The question for this part of the work was which of 9 crystals of three elements reaches a minimum direct gap of 3.001 eV, within 0.200 eV. We answered it with HSE06@PBE calculations in GPAW, one candidate after another. Structural relaxation had already been carried out with PBEsol before these values were calculated.

Below, each candidate appears with its mean atomic mass, which was available from the outset.

| candidate | structure | mean atomic mass (u) |
|---|---|---|
| ZnCd2Te3 | Cmc2_1 | 112.17 |
| K2CaF4 | I4/mmm | 27.75 |
| SiSn3O8 | Immm | 42.68 |
| Cs3GaCl6 | Fm-3m | 68.12 |
| Ca6HfO8 | Fm-3m | 36.46 |
| LiBeSb | P4/nmm | 45.90 |
| NaNbO3 | cubic perovskite | 32.78 |
| ZnBeS2 | P6_3mc | 34.63 |
| NaNO3 | R-3c | 17.00 |

The selection was guided by the trend seen earlier for crystals of three elements, in which a higher mean atomic mass mostly comes with a smaller minimum direct gap.

The first candidate was Ca6HfO8, whose minimum direct gap came out as 6.127 eV. That was higher than wanted, so the search continued with Cs3GaCl6, which has a higher mean atomic mass at 68.12 u. Its result was 5.201 eV. With the value above the target, we moved to ZnCd2Te3, whose mean atomic mass of 112.17 u is higher, and found 1.641 eV. No crystal matching the target of 3.001 eV was found. According to the rule that steered the search and the values computed so far, the wanted crystal would have a mean atomic mass somewhere between 68.12 u and 112.17 u, and the untried candidates all lie outside this window. The result closest to it was ZnCd2Te3's, at 1.641 eV, after three runs in all.